To find which of 10 crystals that contain tantalum reaches a density of 4.07 g/cm³, to within 0.40 g/cm³, the candidates go through PBE calculations in the unnamed plane-wave code one at a time. What is known in advance is the mean atomic mass of each candidate, given in the following table.

| candidate | structure | mean atomic mass (u) |
|---|---|---|
| Ta3Au2AsO13 | P1 | 64.2 |
| SrTa | P4/mmm | 134.3 |
| TaAl4 | I4mm | 57.8 |
| Ta2F | P2_1/c | 127.0 |
| Hf2TaN4 | Cmmm | 84.9 |
| TaTlO2 | P6/mmm | 104.3 |
| TaF | zinc blende | 100.0 |
| LiTaH4 | P4/mmm | 32.0 |
| Ta4W | R-3m | 181.5 |
| TaW3O4 | Im-3m | 99.6 |

Earlier results for crystals that contain tantalum show that those with a higher mean atomic mass mostly have a higher density. This guides the choice of the next candidate. Calculated first, TaTlO2 yields a density of 9.60 g/cm³. The result is too high. Aiming lower, we pick a candidate with a lower mean atomic mass, namely TaAl4 with 57.8 u, and obtain 4.26 g/cm³. The value lies within the tolerance, which makes this crystal the answer to the search.